Looking through crystals that contain magnesium for a suitable minimum optical phonon frequency

This part looks for a crystal among 10 crystals that contain magnesium whose minimum optical phonon frequency is 224.9 cm⁻¹, with a tolerance of 5.0 cm⁻¹. Candidates are calculated one after the other with PBEsol, using VASP. For each candidate, the bulk modulus has been calculated before, and the values are given in the table below.

```
candidate,structure,bulk modulus (GPa)
Ca2MgO3,P-3m1,126
Mg2GeO4,P-3m1,115
MgZn3CdSe5,Imm2,59
MgHfO3,R-3,155
MgHg2S3,I-4m2,59
MgSb2,P2_1/m,40
MgGeSnS3,P3m1,70
MgTiO3,R-3,175
KMgF3,cubic perovskite,75
SrMgFeH6,F-43m,64
```

For crystals that contain magnesium, previous calculations suggest that a higher bulk modulus usually goes together with a higher minimum optical phonon frequency. The search made use of this trend. For the first candidate, KMgF3, the calculated minimum optical phonon frequency is 147.5 cm⁻¹. This is too low, so the next candidate has a higher bulk modulus: Ca2MgO3, with 126 GPa. It gives 163.9 cm⁻¹. The value is too low. The next choice is therefore MgTiO3, which has a higher bulk modulus of 175 GPa, and its result is 223.8 cm⁻¹. Since this lies within the tolerance, this crystal is the one being searched for.